The aim is to find the biaxial strain in the (11-20) plane at which the strain normal to the plane of GaAsO4 (P3_121) reaches 2.078 %, within 0.200 %. This is determined with MACE-MPA-0 calculations in MACE. Runs are available at -3, -1.5, +1.5 and +3 % and at no intermediate or further settings.

A first run at -1.5 % results in 0.960 %. The result so far is too low. Since a crystal that is stretched in a plane usually gets thinner across it, the next run used -3 %, which gave 2.007 %. This is sufficiently close to the target of 2.078 %, so the search ends after two runs.